Here the goal is a maximum zone-centre phonon frequency without LO shift of 670.6 cm⁻¹, to within 20.0 cm⁻¹, among 13 crystals of space group P-3m1. I did the calculations one by one with PBEsol in VASP.

Here is the bulk modulus for each candidate, taken from earlier calculations:

<table>
<tr><th>candidate</th><th>bulk modulus (GPa)</th></tr>
<tr><td>ScAl2GaO6</td><td>209.9</td></tr>
<tr><td>HfMoC2</td><td>279.6</td></tr>
<tr><td>TaMoC2</td><td>335.7</td></tr>
<tr><td>Sc3C2F</td><td>117.6</td></tr>
<tr><td>Mg3Sb2</td><td>45.4</td></tr>
<tr><td>CsAu3S2</td><td>12.0</td></tr>
<tr><td>Ge3SeS2</td><td>70.4</td></tr>
<tr><td>AgPt</td><td>193.2</td></tr>
<tr><td>BaSr2O3</td><td>87.3</td></tr>
<tr><td>SrAl2C2</td><td>121.2</td></tr>
<tr><td>Nb4Al2CN</td><td>179.9</td></tr>
<tr><td>Si3Ge</td><td>87.6</td></tr>
<tr><td>Ni2Pd</td><td>212.1</td></tr>
</table>

For crystals of space group P-3m1, earlier results show that those with a higher bulk modulus mostly have a higher maximum zone-centre phonon frequency without LO shift, so I used that to guide the choice.

The first candidate is AgPt, and its maximum zone-centre phonon frequency without LO shift comes out as 186.3 cm⁻¹. The value is too low, so TaMoC2 is tried next for its higher bulk modulus of 335.7 GPa. It gives 665.9 cm⁻¹. So this crystal is the answer, after two runs.